### Looking through crystals of space group Immm for a set value of maximum zone-centre phonon frequency without LO shift

Among 12 crystals of space group Immm, we look for one with a maximum zone-centre phonon frequency without LO shift of 220.0 cm⁻¹, to within 10.0 cm⁻¹. Each candidate is calculated in turn, with MACE-MPA-0 in MACE. We start from known values. Earlier calculations give the following bulk moduli:

```
candidate  bulk modulus (GPa)
Fe3Pd                     166
NiPd2Si6                  142
NiIr2Si6                  174
Nb3RuO8                   223
MgPb2Se2S                  48
Eu2MgO3                   100
Mg3Zn2Se5                  65
Ce2HfO6                   198
Mn2Co3                     97
Zr2MoN3                   248
Ni2Cu3                    149
Ni2Pd                     182
```

Earlier results for crystals of space group Immm show that those with a higher bulk modulus mostly have a higher maximum zone-centre phonon frequency without LO shift. We use this to guide the choice.

The first candidate is Mg3Zn2Se5, and its maximum zone-centre phonon frequency without LO shift comes out as 261.9 cm⁻¹.

That is too high, so next we take a crystal with a lower bulk modulus: MgPb2Se2S, whose bulk modulus is 48 GPa. It gives 217.2 cm⁻¹.

That is within the tolerance, so the search is over.